For SiS2 (P2_1/c), the goal is a maximum zone-centre phonon frequency without LO shift of 634.49 cm⁻¹ within 0.90 cm⁻¹, and the pressure that gives it is sought through HSE06+D3 calculations in VASP. Runs are possible at 0, 2, 4 and 8 GPa only, so the answer has to be one of these settings.

Starting at 0 GPa, the calculation gives 617.21 cm⁻¹. Starting at the edge of the range produced a result that was too low. The search therefore continues on the one remaining side with 2 GPa, for which the calculation gives 621.13 cm⁻¹. From a linear estimate through the last two runs, the target lies near 8.8 GPa, so the next run is at 8 GPa, the closest setting available. It gives 635.02 cm⁻¹. With this value inside the tolerance, the search stops after three runs.